## The mean nearest-neighbour distance of Zr3Hf3C2N2 (Pm) as a function of biaxial strain in the (010) plane

The aim is the biaxial strain in the (010) plane that brings the mean nearest-neighbour distance of Zr3Hf3C2N2 (Pm) to 2.2380 Å within 0.0020 Å. The calculations use PET-OMAD-S in UPET. Calculations are available only at -0.8, 0, +0.8 and +1.6 %.

We begin at +0.8 %, which gives 2.2511 Å. The value so far is too high. Since stretching a crystal usually moves its atoms apart, the next run used 0 %, which gave 2.2452 Å. A straight line through the two most recent points meets the target near -0.98 %. The run at -0.8 %, the nearest possible setting, yields 2.2341 Å. The target of 2.2380 Å lies between the results for -0.8 % and 0 %, which are neighbouring settings, but neither is within the tolerance. The closer one is -0.8 %, with 2.2341 Å. Linear interpolation between the two reaches the target at about -0.52 %.